### Adjusting pressure to reach a chosen volume per atom in Si3N4 (P6_3/m)

The volume per atom of Si3N4 (P6_3/m) should come to 10.53 Å³ (tolerance 0.02 Å³). The pressure is varied, and each setting is calculated with PBE in VASP. The available settings are 0, 2, 4 and 8 GPa, and no others can be run.

The first setting tried is 0 GPa, which gives 10.62 Å³.
Pressure lowers the volume per atom. With the value too high, that points to 2 GPa as the next setting. Result: 10.53 Å³.
Close enough to 10.53 Å³. Stopped after two runs.